One of 14 crystals of three elements with a maximum zone-centre phonon frequency without LO shift of 434.90 cm⁻¹, within a tolerance of 20.00 cm⁻¹, is sought. The candidates are calculated in turn with SevenNet-0, using SevenNet.

The table below lists the mean nearest-neighbour distance of the candidates, as obtained in earlier calculations.

```
candidate,structure,mean nearest-neighbour distance (Å)
Be3HgS4,Cm,2.1740
BeGeN2,I-42d,1.8017
TaHgO3,cubic perovskite,2.1798
TiGe2O6,C222,1.7577
TaNbN2,P-6,2.0921
TaNbP2,P-3m1,2.5264
MgGeN2,P2_1/c,1.9215
Mg3HgS4,Cm,2.4819
Fe2Ni5Cu,Pmmm,2.4776
Mg3TeS2,P3m1,2.5222
CrMo5N6,C2/m,2.1331
CuSbS2,R-3m,2.6261
Ni3Pd2Pt3,P4mm,2.6014
TiAl2Ni,I4/mmm,2.6424
```

The selection makes use of the observation, from earlier results for crystals of three elements, that a larger mean nearest-neighbour distance is mostly accompanied by a lower maximum zone-centre phonon frequency without LO shift.

The first candidate is TiAl2Ni, for which a maximum zone-centre phonon frequency without LO shift of 258.29 cm⁻¹ is obtained.

A crystal with a smaller mean nearest-neighbour distance is needed because the last value is too low. The choice falls on Mg3HgS4 (mean nearest-neighbour distance 2.4819 Å), which gives 314.46 cm⁻¹.

A linear estimate from the last two results puts the target at a mean nearest-neighbour distance of about 2.1378 Å. The closest remaining candidate is CrMo5N6 (2.1331 Å), for which 615.47 cm⁻¹ is obtained.

The value is too high. The next candidate is therefore TaHgO3, whose mean nearest-neighbour distance is larger, at 2.1798 Å, and for which 431.19 cm⁻¹ is obtained.

With this, the crystal that was sought has been found.